Search over biaxial strain in the (001) plane for WMoO6 (P4cc). Target band gap: 0.895 eV ± 0.009 eV. Method PBE, program GPAW. Structures were relaxed beforehand with PBEsol. Runs are possible only at -2.4, -1.6, -0.8 and 0 %.

At -1.6 % the result is 0.960 eV. The value is above target. To find the direction, a second run at -2.4 % gives 1.006 eV. Drawing a line through the last two results gives about -0.47 %. At -0.8 % the result is 0.901 eV. Close enough to the target of 0.895 eV. Search finished.